The question is at which biaxial strain in the (0001) plane the density of Hf4Al2CN (P-3m1) reaches 10.302 g/cm³, to within 0.020 g/cm³. Calculations with UPET at the PET-OMat-S level are used to answer it. Calculations are, however, available only at -2.4, -1.6, -0.8 and 0 %, so the answer must be drawn from these settings alone.

The first run, at 0 %, gives 10.124 g/cm³. -1.6 % is the setting taken next. The reasoning is straightforward: the value is at present too low, and stretching a crystal usually lowers its density. At -1.6 % the calculation gives 10.344 g/cm³.

Since -1.6 % and 0 % bracket the target, -0.8 %, lying between them, is tried next and yields 10.230 g/cm³. No setting meets the requirement. The target of 10.302 g/cm³ lies between the results for -1.6 % and -0.8 %, which are neighbouring settings, but neither result is within the tolerance. The closer of the two is -1.6 %, with 10.344 g/cm³. Linear interpolation between them reaches the target at about -1.31 %.